Calculations with PET-OMAD-S in UPET are carried out at several values of the share of N replaced by C until the lattice parameter c of TiN (rock salt) lies within 0.0050 Å of 4.2028 Å. Calculations are available at the following settings only: 0, 33.3, 66.7 and 100 %.

Starting at 66.7 %, one obtains 4.2584 Å.

With the value too high and only one run available, the direction is unknown, and a second run at 0 % returns 4.2031 Å. The result meets the target within the tolerance, and the search stops here, after two runs.